The search ran over 8 crystals that contain tellurium, looking for a density of 5.786 g/cm³ within 0.100 g/cm³. Candidates were calculated one after another with PBE+D3(BJ) in GPAW. For every candidate the mean atomic mass was on hand from the start, listed in the table below.

```
candidate       structure  mean atomic mass (u)
Hf3Te2Se2S2          C2/m                   113
CuTe2Cl            P2_1/c                    89
Bi4Te3Se2S             Pm                   141
TiMoTeS3             P3m1                    61
Al5Ga3Te3Se3S2         Pm                    64
WTeS                 C2/m                   114
Mo4Te7S                Pm                   109
Bi2Te2O            P4/nmm                   138
```

The choice was guided by earlier results for crystals that contain tellurium, where those with a higher mean atomic mass mostly also had a higher density.

First up was Bi2Te2O. Its density was 8.268 g/cm³. That was too high, so the next crystal had a lower mean atomic mass. It was Mo4Te7S, with 109 u, and it gave 7.790 g/cm³. The value was too high. Next came Al5Ga3Te3Se3S2, a crystal with a lower mean atomic mass (64 u), and it gave 4.134 g/cm³. Going by a straight line through the two latest results, we wanted a mean atomic mass near 84 u. That pointed to CuTe2Cl, with 89 u, which gave 5.657 g/cm³. Here is how this one ended. We were aiming for 5.786 g/cm³, and by then the results and the search rule had narrowed the mean atomic mass to the range from 89 u to 109 u. None of the candidates still untried fell inside it, so the search stopped. The closest value came from CuTe2Cl, with 5.657 g/cm³.